Which of the 13 crystals of four elements has a band gap of 3.044 eV, within 0.100 eV? We calculate the band gap of one candidate after another with PBEsol+D3(BJ) in SIESTA 5.4.2. Before these calculations, the structures were relaxed with PBEsol, which is not the method used for the values themselves.

The table below gives the mean atomic mass of each candidate, which is already known.

| candidate | structure | mean atomic mass (u) |
|---|---|---|
| Zn3HgTe2S2 | P3m1 | 89.5 |
| AlGaInAs3 | P1 | 72.7 |
| Ga2InSb2P | I-4m2 | 88.1 |
| BaLaBiCl8 | C2 | 69.9 |
| Al3GaInAs5 | Imm2 | 64.0 |
| Zn2GeSnO6 | R3 | 41.8 |
| KSr2AsI2 | P-6m2 | 90.5 |
| Al3Ga5As4P4 | R3m | 53.3 |
| In3AsPN | Imm2 | 77.4 |
| Mg2Al3InO8 | Cm | 26.6 |
| Al3AsPN | Imm2 | 33.5 |
| Al3InAs2P2 | Fmm2 | 50.9 |
| Ga4SbAs2P3 | Cm | 64.3 |

Within crystals of four elements, those with a higher mean atomic mass have in earlier results mostly shown a smaller band gap, so the mean atomic mass serves as a guide when choosing among the candidates.

1. The first candidate is Ga4SbAs2P3, whose band gap comes out at 0.198 eV.
2. Since the result is below the target, we turn to a crystal with a lower mean atomic mass, namely Mg2Al3InO8 (26.6 u). It gives 2.949 eV.

We have therefore found the crystal in question and can stop here.